**A crystal with the wanted lattice parameter a among crystals of space group P2/m that contain gold**

Using UPET 0.3.1 with PET-OMAD-S, candidates among 9 crystals of space group P2/m that contain gold are calculated one by one until one has a lattice parameter a of 4.5207 Å, within 0.0200 Å.

Listed below is the mean atomic mass of every candidate, known in advance.

\begin{tabular}{lr}
\hline
candidate & mean atomic mass (u) \\
\hline
CuAu3Sn2Sb2 & 141.92 \\
In4Cu3Au & 105.86 \\
Cu3AuSb4 & 109.33 \\
Cu3AuSn4 & 107.81 \\
Cu3AuGe4 & 84.77 \\
CuAu3Sb4 & 142.69 \\
Al2CuAu & 78.62 \\
Ag3AuSn4 & 124.43 \\
CuAu3Sn4 & 141.16 \\
\hline
\end{tabular}

Earlier results for crystals of space group P2/m that contain gold show that those with a higher mean atomic mass mostly have a larger lattice parameter a. This guides the choice.

Beginning with Cu3AuSb4 gives 5.1552 Å.

Since the value is too high, a crystal with a lower mean atomic mass is chosen next. This is Cu3AuGe4, with 84.77 u, and it gives 5.0099 Å.

To bring the value down, Al2CuAu is chosen (mean atomic mass 78.62 u, lower). Result: 4.5085 Å.

This crystal fits the target, and the search ends after three runs.